For InP (zinc blende), we search for the share of P replaced by As that yields a band gap of 0.29 eV, allowing a deviation of 0.04 eV. Each trial is a calculation with r2SCAN in VASP. Runs can be made at 0, 25, 50 and 75 %, but not at values in between or beyond these.

A first calculation at 50 % returns 0.52 eV. The value so far lies above the target. Since one run cannot show the direction to go, we try 0 % next and obtain 1.04 eV. Drawing a straight line through the two latest results, we expect the target near 72 %. We therefore run at 75 %, the closest setting available, and obtain 0.30 eV. That is within the tolerance around the target of 0.29 eV, which brings the search to an end.

The runs described above are gathered in the table that follows, arranged in the order in which they were performed.

| share replaced (%) | band gap (eV) |
|---|---|
| 50 | 0.52 |
| 0 | 1.04 |
| 75 | 0.30 |